Sought is the pressure at which K3Sb (Fm-3m) has a band gap of 1.136 eV, within 0.020 eV. Calculations with PBEsol in GPAW are used. Calculations can be carried out only at 0, 0.5, 1 and 1.5 GPa.

A first run is made at 0 GPa, giving 0.856 eV.
With the end of the range already tried and found too low, the remaining settings all lay on one side. Of these, 0.5 GPa was chosen next. It gave 0.982 eV.
The linear estimate based on the last two runs is 1.11 GPa. Taking the nearest available setting, 1 GPa, yields 1.099 eV.
Since the target has not yet been reached in this direction, 1.5 GPa is taken next, with the result 1.189 eV.
The search ends without a match. The results for 1 GPa and 1.5 GPa, which are adjacent settings, bracket 1.136 eV, yet both fall outside the tolerance. 1 GPa comes closest, at 1.099 eV. Linear interpolation places the target at roughly 1.21 GPa.